**MgZnO2 (P-6m2): volume per atom controlled by share of O replaced by Se**

A series of PBEsol+D3 calculations with SIESTA 5.4.2 was used to identify the share of O replaced by Se at which the volume per atom of MgZnO2 (P-6m2) comes to 20.9 Å³, within 0.6 Å³. Calculations are available only at the following settings: 0, 16.7, 66.7, 83.3 and 100 %.

The first setting, 16.7 %, gives a value of 12.9 Å³. The result is too low. Because one run does not reveal the trend, a further calculation at 66.7 % was carried out, giving 19.3 Å³. From a linear estimate based on the last two runs, the target should be reached near 79 %. The run at 83.3 %, the nearest available setting, gives 21.2 Å³. The tolerance is thus satisfied, and the search terminates after three runs.

For reference, all calculations are collected below in the sequence in which they were carried out.

```
share replaced (%)  volume per atom (Å³)
16.7                                12.9
66.7                                19.3
83.3                                21.2
```